# Search over biaxial strain in its plane for a set mean nearest-neighbour distance of NbReWS6 (single layer)

The question is which biaxial strain in its plane brings the mean nearest-neighbour distance of NbReWS6 (single layer) to 2.4307 Å, within 0.0010 Å. Calculations with r2SCAN in VASP 6.6.1 answer it. The set of possible settings is limited to 0, +1.2, +2.4 and +3.6 %.

The first run, at 0 %, gives 2.4044 Å. The value so far is too low. It is known that stretching a crystal usually moves its atoms apart. This points to +2.4 %. The run there gave 2.4213 Å. A straight line through the last two results points to roughly +3.7 %. The next run uses +3.6 %, the nearest setting. It yields 2.4304 Å. This is within the tolerance. The search ends.